**Which of the crystals of two elements has the wanted effective hole mass**

Here the candidates are 9 crystals of two elements, and the target is an effective hole mass of 0.81 mₑ within 0.03 mₑ. We compute it with PBE+D3 in CP2K for one crystal at a time.

From earlier calculations we have the following values of minimum direct gap for the candidates.

| candidate | minimum direct gap (eV) |
|---|---|
| Li3Bi (Fm-3m) | 1.34 |
| AuI (P4_2/ncm) | 1.36 |
| SiSe2 (C2) | 1.45 |
| Al4C3 (R-3m) | 2.07 |
| MgCl2 (rutile) | 4.16 |
| MgO (rock salt) | 4.68 |
| SrO (rock salt) | 3.37 |
| BAs (zinc blende) | 3.31 |
| GaTe (P-6m2) | 0.38 |

Earlier results for crystals of two elements show that those with a larger minimum direct gap mostly have a larger effective hole mass. We use this to decide which candidate to try next.

1. For BAs, the first crystal we calculate, the effective hole mass is 0.23 mₑ.
2. With the value too low, the next choice is MgO, which has a larger minimum direct gap of 4.68 eV and gives 0.86 mₑ.
3. The linear estimate through the last two points is a minimum direct gap of about 4.57 eV. We calculate MgCl2, whose minimum direct gap of 4.16 eV is closest, and get 1.52 mₑ.
4. For MgCl2 the rule of thumb fails, since its result lies further from the target. Other factors besides the minimum direct gap matter, and the search continues. To bring the value down, a candidate with a smaller minimum direct gap is needed. SrO, whose minimum direct gap is 3.37 eV, gives 0.83 mₑ.

After four runs, SrO gives 0.83 mₑ and meets the target, so we stop.